This section looks for one among 12 boron-doped crystals with a change in volume per atom of −5.488 %, within 0.200 %. Candidates are calculated one at a time with MACE-MPA-0 in MACE. Earlier calculations give the distance to the site's neighbours for every candidate. They are listed below.

| candidate | crystal structure | defect | mean distance to neighbours (Å) |
|---|---|---|---|
| Zr4HfC2N3 | R3m | B-doped, cell of 30 atoms | 2.353 |
| Zr2AlC | P6_3/mmc | B-doped, cell of 32 atoms | 2.340 |
| TiMoC | P3m1 | B-doped, cell of 27 atoms | 2.163 |
| Zr3HfN4 | Pm-3m | B-doped, cell of 32 atoms | 2.327 |
| Hf4CN2 | I-4m2 | B-doped, cell of 35 atoms | 2.327 |
| Al2GaN3 | R3 | B-doped, cell of 48 atoms | 1.670 |
| Si3Sn | R3m | B-doped, cell of 28 atoms | 2.176 |
| LiAgOs2O6 | R32 | B-doped, cell of 40 atoms | 2.094 |
| HfSiO4 | P2_1 | B-doped, cell of 24 atoms | 1.477 |
| MgZnGe2O6 | R3 | B-doped, cell of 40 atoms | 2.170 |
| CaSiO3 | P-1 | B-doped, cell of 30 atoms | 1.501 |
| WSiC2 | R3m | B-doped, cell of 28 atoms | 1.691 |

Earlier work on boron-doped crystals gives a rule. A larger distance to the site's neighbours mostly means a larger change in volume per atom. The search follows this rule.

B-doped Si3Sn is the first candidate. Its change in volume per atom is −3.420 %. The value is too high. So the search moves to a smaller distance to the site's neighbours. The next candidate is B-doped WSiC2 (1.691 Å), which gives −3.143 %. For B-doped WSiC2, the value moved away from the target, against the rule. The distance to the site's neighbours alone does not decide the result. The search continues. Since the value is too high, the next candidate is B-doped HfSiO4, whose distance to the site's neighbours is smaller (1.477 Å). Result: −5.530 %. The value is close enough to −5.488 %. This crystal is therefore the answer.